## Mo3TeS5 (single layer): adjusting biaxial strain in its plane to reach a required mean nearest-neighbour distance

We seek the biaxial strain in its plane for which the calculated mean nearest-neighbour distance of Mo3TeS5 (single layer) equals 2.4513 Å within 0.0007 Å. All runs use PBE in GPAW. The setting can take only the values 0, +0.5, +1 and +2 %, and each run uses one of these.

The search starts at 0 %. The result there is 2.4476 Å.

Result so far: too low. Physical basis for the next step: stretching a crystal usually moves its atoms apart. Next setting: +0.5 %, giving 2.4509 Å. This is within the tolerance, so the search ends.